**Finding the biaxial strain in the (010) plane at which CuAsS (Pnma) reaches a target strain normal to the plane**

To answer at which biaxial strain in the (010) plane the strain normal to the plane of CuAsS (Pnma) reaches -0.91 % within 0.09 %, runs with LDA in CP2K are carried out. Only the settings -1, -0.5, +0.5 and +1 % were available for the runs.

With -0.5 % as the first setting, the result is 0.49 %. It is known that a crystal that is stretched in a plane usually gets thinner across it. With the present value too high, the next run therefore uses +0.5 %, which yields -0.45 %.

Drawing a straight line through the last two results puts the target at about +0.99 %, so the next run is at +1 %, the nearest setting available. It gives -0.88 %. This is within the tolerance, so the search ends here.